We have 16 crystals of space group R3. We look for one with a band gap of 4.06 eV, within 0.20 eV. Each candidate is calculated separately with r2SCAN, using the unnamed plane-wave code. The structures used here come from an earlier relaxation with PBE. The mean atomic mass is known in advance for each crystal. Here are the values.

\begin{tabular}{lr}
\hline
candidate & mean atomic mass (u) \\
\hline
YGaIn2O6 & 48.4 \\
MgZnSiGeO6 & 28.6 \\
Li7NbO6 & 17.0 \\
HfZn2SnO6 & 52.4 \\
Mg2ZrVS6 & 38.3 \\
Pd4SiGe3 & 84.0 \\
ZnCuSn2O6 & 46.2 \\
Mg2TiGeO6 & 26.5 \\
Ni4SiGe3 & 60.1 \\
AlInO3 & 38.0 \\
Hf3Ge3N8 & 61.8 \\
AlGaIn2O6 & 42.2 \\
CoNi3O6 & 33.1 \\
Pt4SiGe3 & 128.3 \\
Co3NiO6 & 33.1 \\
Zr3Ge3N8 & 43.1 \\
\hline
\end{tabular}

What do earlier results tell us? For crystals of space group R3, the band gap is mostly smaller when the mean atomic mass is higher. We pick candidates with this in mind.

First we calculate Hf3Ge3N8. This gives 1.48 eV. The result lies below the target. So we turn to Li7NbO6, which has a lower mean atomic mass of 17.0 u. Its value is 4.18 eV. This crystal meets the target of 4.06 eV. We stop after two runs.